# Entropy at 298 K as a selection criterion for crystals of three elements

Calculations with PET-OMAD-S in UPET are carried out on 15 crystals of three elements, one at a time, to find one with an entropy at 298 K of 19.4 J/(K·mol of atoms), within 1.0 J/(K·mol of atoms). Earlier calculations provide the mean nearest-neighbour distance for every candidate, as summarised in the following table.

| candidate | mean nearest-neighbour distance (Å) |
|---|---|
| BaAgBi (P6_3/mmc) | 3.11 |
| Mo3P2C (R32) | 2.34 |
| NbV2B6 (R-3m) | 1.93 |
| LiGa2Pt (Heusler) | 2.63 |
| ScCuAs2 (P4/nmm) | 2.60 |
| TiTa2C3 (Immm) | 2.19 |
| AlIn4As5 (I-4m2) | 2.59 |
| Y2MgB6 (R-3m) | 2.09 |
| Al3P2N (Cmc2_1) | 2.07 |
| LaIr2Si2 (I4/mmm) | 2.56 |
| Ca3MgGe2 (Pn-3m) | 3.02 |
| Sr2NCl (R-3m) | 2.72 |
| Hf3TiN4 (Pm-3m) | 2.22 |
| Ti3NbC4 (Pm-3m) | 2.17 |
| Zr3TiH8 (I4/mmm) | 1.97 |

Among crystals of three elements, a larger mean nearest-neighbour distance has mostly been found together with a higher entropy at 298 K in earlier results, and the search is directed accordingly.

For Al3P2N, the first crystal considered, the calculation gives 18.3 J/(K·mol of atoms).

The value lies below the target. The search therefore moves to Y2MgB6, whose mean nearest-neighbour distance of 2.09 Å is larger, and obtains 14.3 J/(K·mol of atoms).

Against the expected trend, Y2MgB6 lies further from the target than before. The mean nearest-neighbour distance evidently does not determine the result alone, and the search proceeds. Being below the target, this result points to a crystal with a larger mean nearest-neighbour distance. Hf3TiN4, whose mean nearest-neighbour distance is 2.22 Å, gives 20.6 J/(K·mol of atoms).

A straight line through the last two results places the target at a mean nearest-neighbour distance of about 2.20 Å. Of the remaining candidates, TiTa2C3 comes closest, at 2.19 Å, and gives 18.8 J/(K·mol of atoms).

With this result the search is complete after four runs. The crystal matches 19.4 J/(K·mol of atoms) within the tolerance.